### Search among crystals of space group R-3m that contain sulfur for a chosen Fermi velocity

The question here is which of 8 crystals of space group R-3m that contain sulfur has a Fermi velocity of 3.491 ×10⁵ m/s, within 0.200 ×10⁵ m/s. The Fermi velocity was calculated with r2SCAN in VASP 6.6.1, for one candidate at a time. The crystal structures used here had been relaxed beforehand with PBEsol.

The following table gives the known mean atomic mass of each candidate.

```json
[
  {"candidate": "Ga2TeS", "mean atomic mass (u)": 75},
  {"candidate": "In2TeS", "mean atomic mass (u)": 97},
  {"candidate": "Cd2TeS", "mean atomic mass (u)": 96},
  {"candidate": "KSnS2", "mean atomic mass (u)": 55},
  {"candidate": "MnNiS2", "mean atomic mass (u)": 44},
  {"candidate": "ZrSnS2", "mean atomic mass (u)": 69},
  {"candidate": "CoCuS2", "mean atomic mass (u)": 47},
  {"candidate": "Gd2SeS", "mean atomic mass (u)": 106}
]
```

The choice is guided by earlier results for crystals of space group R-3m that contain sulfur: those with a higher mean atomic mass mostly also have a higher Fermi velocity.

For the first candidate, Gd2SeS, the calculation yields a Fermi velocity of 4.734 ×10⁵ m/s. This is too high, so the next candidate should have a lower mean atomic mass. We chose Cd2TeS, with a mean atomic mass of 96 u, which gives 4.890 ×10⁵ m/s. With Cd2TeS, the result went the wrong way, which means the mean atomic mass is not all that counts. We nevertheless continue the search. Since the result is too high, we moved to a lower mean atomic mass and calculated Ga2TeS (75 u), obtaining 8.909 ×10⁵ m/s. Here the rule of thumb does not hold: Ga2TeS moves the result away from the target. Other factors besides the mean atomic mass evidently matter, and the search continues. Since the result is too high, we moved to a lower mean atomic mass and calculated CoCuS2 (47 u), obtaining 3.516 ×10⁵ m/s. The search is complete: this is the crystal being looked for.